Among 9 crystals of space group I-4 that contain selenium, a crystal with a Young's modulus of 51.72 GPa (tolerance 2.00 GPa) is sought. Candidates are calculated one after the other with PET-OMat-S using UPET.

Values of the volume per atom are available for all candidates from earlier calculations. They are set out in the following table.

```
candidate	volume per atom (Å³)
NaLaW2Se8	28.81
CdCuAgSnSe4	27.04
BeAg2SnSe4	25.15
ScGaCu2Se4	23.63
MgCuAgSiSe4	24.05
Cu2HgSiSe4	23.34
ZnCu2SiSe4	21.80
Al4SeC2S	16.12
Ga4Si2SeS	23.13
```

Earlier results for crystals of space group I-4 that contain selenium show that a larger volume per atom mostly goes with a lower Young's modulus. This is used to guide the choice of candidates.

The first candidate is Al4SeC2S, and its Young's modulus comes out as 163.52 GPa. Too high a value calls for a larger volume per atom, and BeAg2SnSe4, with 25.15 Å³, is calculated next, yielding 46.84 GPa. A straight line through the last two results puts the target at a volume per atom of about 24.77 Å³. Of the candidates left, MgCuAgSiSe4 comes nearest, at 24.05 Å³. It gives 51.97 GPa. The target, 51.72 GPa, is met by this crystal, which is therefore the one sought.